The goal is to find which of 14 crystals that contain gallium has a band gap of 1.32 eV, within 0.06 eV. The band gap is calculated with r2SCAN in GPAW, one candidate at a time. The atomic positions and cells were relaxed with PBE+D3(BJ) beforehand.

Each candidate has a known mean atomic mass. These values are given below.

```
candidate   structure  mean atomic mass (u)
Ga2PBr            R3m                 62.58
Ga2SeS         P6_3mc                 62.62
Ga6TeSe3S2       P321                 70.58
GaSe              R3m                 74.35
GaSe           P6_3mc                 74.35
Ga3InTeSe3       P3m1                 86.06
GaAuSeS          P3m1                 94.43
GaInSe2            Cm                 85.62
GaAuSe2          P3m1                106.16
GaInSe2          P3m1                 85.62
GaInTe2         P-6m2                109.94
GaS             P-6m2                 50.89
Al3Ga5Te8        P3m1                 90.65
GaBPN           P-6m2                 31.38
```

Earlier results for crystals that contain gallium show a trend. Those with a higher mean atomic mass mostly have a smaller band gap. We use this to guide the choice. The first crystal to be calculated is Ga2PBr. It gives 1.41 eV. Since the value is too high, the search moves to a higher mean atomic mass. The next candidate is Ga2SeS, with 62.62 u. It gives 1.57 eV. The result for Ga2SeS moved away from the target, against the rule of thumb. So the mean atomic mass is not all that counts. The search continues. Since the value is too high, the search moves to a higher mean atomic mass. The next candidate is Ga6TeSe3S2, with 70.58 u. It gives 1.42 eV. This is too high. The next choice is GaSe (R3m), which has a higher mean atomic mass of 74.35 u. Its result is 1.29 eV. The target of 1.32 eV is met within the tolerance. The search over crystals took four runs.